The question is which biaxial strain in the (001) plane gives SnO2 (rutile) a volume per atom of 12.107 Å³, to within 0.020 Å³. I answered it with PBEsol calculations in Quantum ESPRESSO. Runs are only available at -2.4, -1.6, -0.8 and 0 %.

A first run at 0 % gives 12.241 Å³.

The value is too high, and since stretching a crystal usually gives it more volume, the next run uses −0.8 %. It gives 12.117 Å³.

That is close enough, so the search stops after two runs.